Which of the crystals that contain sodium has the wanted Fermi velocity

Among 9 crystals that contain sodium, which one reaches a Fermi velocity of 2.7 ×10⁵ m/s, to within 0.2 ×10⁵ m/s? Candidates are calculated one by one with LDA in SIESTA. Each candidate's mean atomic mass is already available and appears in the table below.

```
candidate,structure,mean atomic mass (u)
NaLi2Pb,Heusler,61.02
NaIn,Fd-3m,68.91
Na2InPb,F-43m,92.00
NaInO,P4/mmm,51.27
NaPd,Fd-3m,64.70
NaGe2,CdI2 type,56.08
NaAu,Fd-3m,109.98
NaTiAsCl,R3m,45.31
NaGaTeSe,R3m,74.82
```

Among crystals that contain sodium, the mean atomic mass and the Fermi velocity have mostly risen together in earlier results: where the mean atomic mass is higher, the Fermi velocity is usually higher. The search uses this as a guide.

1. The calculation for NaAu, the first candidate, gives 8.0 ×10⁵ m/s.
2. That is too high, so the next candidate should have a lower mean atomic mass: NaInO, with 51.27 u. It gives 5.7 ×10⁵ m/s.
3. The result is above the target. I turn to a crystal with a lower mean atomic mass, NaTiAsCl (45.31 u), which gives 2.6 ×10⁵ m/s.

This is the crystal that was looked for, so the search ends here.